The question addressed here is which biaxial strain in the (001) plane yields a band gap of 3.498 eV for ZnSiO3 (Ibam), within 0.007 eV. It is answered by PBEsol calculations in GPAW. Only the settings -1.5, 0, +1.5 and +3 % could be sampled in the runs.

The first calculation, at 0 %, gives 3.417 eV. A second run is required because the first value lies below the target and a single point does not indicate the direction. At +1.5 %, 3.401 eV is obtained. The direction of the last step proved wrong. A calculation at −1.5 %, on the other side, gives 3.502 eV. This is within the tolerance of the target, 3.498 eV, and the search was ended after three runs.